## Which of the films with (100) faces has the wanted ionisation energy

Which of 11 films with (100) faces has an ionisation energy of 5.2 eV, within 0.1 eV? We calculated the ionisation energy one candidate at a time with PBE in CP2K. All structures were relaxed with PBEsol before these calculations. For each candidate the band gap is already known from earlier calculations:

| candidate | crystal structure | film | band gap (eV) |
|---|---|---|---|
| Bi2Se2O(100) | P4/nmm | 4.0 Å | 1.080 |
| Sc3Al2N5(100) | C2/m | 17.7 Å | 0.335 |
| KLaTi2O6(100) | I-42m | 10.9 Å | 2.408 |
| Sr2HfSnO6(100) | I4/m | 11.4 Å | 2.643 |
| Ga5SbAs2P2(100) | Imm2 | 4.0 Å | 0.853 |
| Al4GaAs5(100) | I-4 | 9.0 Å | 0.553 |
| Al2O3(100) | C2/m | 11.5 Å | 4.438 |
| BaCO3(100) | C2/m | 10.1 Å | 3.908 |
| Si3GeC2(100) | Imm2 | 7.8 Å | 0.188 |
| TiO2(100) | P2_1/c | 4.7 Å | 2.416 |
| RbAuO2(100) | Cmcm | 9.4 Å | 1.093 |

Earlier results for films with (100) faces show that those with a larger band gap mostly have a higher ionisation energy, which guides the choice among these candidates. We started with Al2O3(100), which gives 7.1 eV. The result exceeds the target, so the next choice was TiO2(100), with its smaller band gap of 2.416 eV. It gives 7.7 eV. The outcome for TiO2(100) runs against the rule of thumb, showing that the band gap does not account for everything. The search continued. Since the result is too high, we chose Si3GeC2(100), whose band gap is smaller at 0.188 eV, and obtained 5.2 eV. The result falls within the tolerance, so this is the crystal the search was looking for.